We looked for the share of Sn replaced by Ge at which YPtSn (half-Heusler) has a lattice parameter a of 6.6108 Å, to within 0.0100 Å, using MACE-MPA-0 in MACE. Calculations could be set up at 0, 25, 50, 75 and 100 % and at no other settings.

A first run was made at 0 % and gave 6.7054 Å.

After the first run at the end of the range gave too high a value, the only settings left were on one side of it. We ran 25 % next. The result was 6.6468 Å.

A linear estimate from the last two runs gave about 40 %. At 50 %, the nearest available setting, the result was 6.5841 Å.

No setting met the target. 25 % and 50 % are neighbours among the available settings and their results bracket 6.6108 Å, but neither was within the tolerance. The closest was 50 %, with 6.5841 Å. A straight line between the two results reaches the target at about 39 %.